### Searching over the biaxial strain in the (001) plane to reach a target electronic permittivity for BaTiO3 (Amm2)

In this example we wanted to know at which biaxial strain in the (001) plane the electronic permittivity of BaTiO3 (Amm2) reached 6.059, within 0.007. We answered this with PBEsol calculations in VASP. We restricted ourselves to 0, +1, +2 and +3 %, because no calculations could be carried out at any other setting.

We began with a run at 0 %, which gave 6.133. We had started at one end of the range, and the result there was already too high. Because no setting lay further out on that side, the search could only continue in the other direction. The next run used +2 % and returned 6.059. That result fell within the tolerance of the target, and we ended the search after two runs.